The target is a Young's modulus of 55.78 GPa, within 1.00 GPa, among 12 crystals that contain indium. Calculations with PET-OMAD-S in UPET were done for one candidate at a time.

The table below lists the mean nearest-neighbour distance of each candidate, taken from earlier calculations.

| candidate | structure | mean nearest-neighbour distance (Å) |
|---|---|---|
| Al2GaInB2Sb6 | C2 | 2.51 |
| In3Sb2As | I-4m2 | 2.74 |
| Al2GaInBAs5 | R3m | 2.36 |
| In4As3P | P-43m | 2.59 |
| AlIn2Sb3 | P3m1 | 2.74 |
| In3SbAs2 | Cm | 2.67 |
| GaIn4As5 | I-4m2 | 2.59 |
| GaInAs2 | R3m | 2.50 |
| Al3In3Sb5P | Pm | 2.62 |
| In4AsP3 | Cc | 2.55 |
| GaIn2AsN2 | Imm2 | 2.16 |
| AlIn2AsN2 | I-4m2 | 2.15 |

For crystals that contain indium, earlier results suggest that a larger mean nearest-neighbour distance usually goes with a lower Young's modulus. This trend helped to decide which candidate to try next. The first candidate is GaIn2AsN2, and its Young's modulus comes out as 105.28 GPa. The value is above the target, so the next candidate has a larger mean nearest-neighbour distance. This is In3Sb2As (2.74 Å), which gives 56.03 GPa. This is within the tolerance, so this crystal is the one that was being looked for.